Problem: which of 12 crystals of space group P-6m2 has a band gap of 0.99 eV, within 0.07 eV? I calculate the band gap with LDA in FLEUR MaX-R8.1, one candidate at a time. All structures were first relaxed with r2SCAN+rVV10, and I used them as they were. Below is the mean atomic mass of every candidate, known before the search.

| candidate | mean atomic mass (u) |
|---|---|
| TiMoTe4 | 109.04 |
| B2PN | 16.65 |
| ZnSiN2 | 30.37 |
| MoSnTe4 | 120.84 |
| MoTe2 | 117.05 |
| ScPbPBr2 | 88.59 |
| NbMoTe4 | 116.54 |
| BN | 12.41 |
| Ga2SeS | 62.62 |
| PtMoTe4 | 133.57 |
| ScPbPI2 | 107.39 |
| SiC | 20.05 |

Among crystals of space group P-6m2, a higher mean atomic mass has mostly gone with a smaller band gap in earlier results, and this guides my choice.

1. The first candidate is MoSnTe4. Its band gap is 0.00 eV.
2. Since that falls short, I pick ScPbPBr2, with the lower mean atomic mass of 88.59 u. Its result is 1.01 eV.

This is the crystal I was looking for, found after two runs.